Finding the strain along [110] under uniaxial stress that gives Cr4AlCuTe8 (F-43m) a set transverse strain

The task: find the strain along [110] under uniaxial stress that gives Cr4AlCuTe8 (F-43m) a transverse strain of -0.43 %, within 0.08 %. We calculate with MACE-MPA-0 in MACE. Only a fixed set of settings is available: -2.4, -1.2, +1.2 and +2.4 %.

The search starts at +2.4 %, with a result of -0.81 %. Physics points the way here: a crystal that is stretched in one direction usually shrinks across it. With the value too low, we pick -1.2 %. The result is 0.43 %. We draw a straight line through the last two results. It hits the target near +1.3 %. We run at +1.2 %, the closest setting, and get -0.40 %. The result is within the tolerance, so no further run is needed.